Finding the share of Se replaced by S at which Bi2Se3 (R-3m) reaches a target lattice parameter b

To find the share of Se replaced by S that brings the lattice parameter b of Bi2Se3 (R-3m) to 4.1229 Å (tolerance 0.0070 Å), we ran a series of SevenNet-l3i5+D3(BJ) calculations in SevenNet 0.13.0. Only the settings 0, 16.7, 50, 83.3 and 100 % are accessible in the present set of runs.

The first run, at 0 %, gives 4.1457 Å. 50 % was tried next, because the first run, made at the end of the range of settings, gave a value that was too high and left candidates on one side only. It gave 4.0782 Å. From a straight line through the two most recent points, the target lies at roughly 17 %. At 16.7 %, the closest setting available, we obtain 4.1242 Å. Since this result is within the tolerance, no further runs were needed. In total, the search took three runs.